Finding a crystal of the required electronic permittivity among crystals of three elements

We are looking for a crystal with an electronic permittivity of 5.986, give or take 0.300, among 9 crystals of three elements. Each candidate is calculated in turn with PBE, using Quantum ESPRESSO. The geometries used here come from an earlier relaxation with PBEsol. From earlier work, the band gap of each candidate is as follows.

| candidate | structure | band gap (eV) |
|---|---|---|
| TiNF | half-Heusler | 1.617 |
| Sc2InN3 | P-3m1 | 1.042 |
| RbKH2 | P4/mmm | 2.823 |
| ZrNF | half-Heusler | 3.245 |
| Cs2BrCl | Heusler | 5.008 |
| YScN2 | P3m1 | 1.254 |
| Mg3PCl3 | Pm-3m | 2.358 |
| ZrHfO4 | P-4m2 | 4.323 |
| HfNF | half-Heusler | 4.020 |

Previous results suggest that, for crystals of three elements, the electronic permittivity is mostly lower where the band gap is larger. Candidates are picked with this in mind. Starting with TiNF: 10.437. Above target, hence a candidate with a larger band gap: HfNF, with 4.020 eV, giving 5.890. That matches the target of 5.986. Search closed after two runs.